The task: among 10 crystals of space group P4/mmm that contain palladium, find one with a linear thermal expansion coefficient at 300 K of 13.13 ×10⁻⁶/K, give or take 0.10 ×10⁻⁶/K. Each candidate is calculated separately with PET-OMAD-S, using UPET 0.3.1. Earlier calculations give the Debye temperature for each candidate, as listed here.

```
candidate  elastic Debye temperature (K)
LiScPd2                              328
Hg2Pd                                171
AuPd                                 203
PdRu                                 443
PdRh                                 398
AgPd                                 275
VPd                                  485
K2PdBr4                              142
TaPd                                 325
PdIr                                 370
```

For crystals of space group P4/mmm that contain palladium, earlier results show the Debye temperature and the linear thermal expansion coefficient at 300 K mostly moving in opposite directions, so a higher Debye temperature suggests a smaller linear thermal expansion coefficient at 300 K. That guides our choice. As a first try we take PdRu. The calculated linear thermal expansion coefficient at 300 K is 10.13 ×10⁻⁶/K. Since the result is too low, PdRh comes next. Its Debye temperature of 398 K is lower. The calculation gives 10.61 ×10⁻⁶/K. The last two results define a straight line that meets the target at a Debye temperature of around 162 K. The nearest remaining crystal is Hg2Pd (171 K), which gives 13.13 ×10⁻⁶/K. The result is close enough, so the search can stop here with this crystal.